At which biaxial strain in the (0001) plane does the volume per atom of HgCdSe2 (R3m) come to 28.790 Å³, within 0.050 Å³? The following runs with PBE+D3(BJ) in VASP 6.6.1 settle this. Only the settings -3, -2, -1 and 0 % can be used for runs.

We start at 0 % and obtain 29.097 Å³. The next run uses -2 %. It was chosen because the value so far is too high and because stretching a crystal usually gives it more volume. The result is 28.487 Å³.

A straight line through the last two runs reaches the target at about -1.0 %. The nearest setting available is -1 %, which gives 28.792 Å³. This meets the target within the tolerance, and the search is complete after three runs.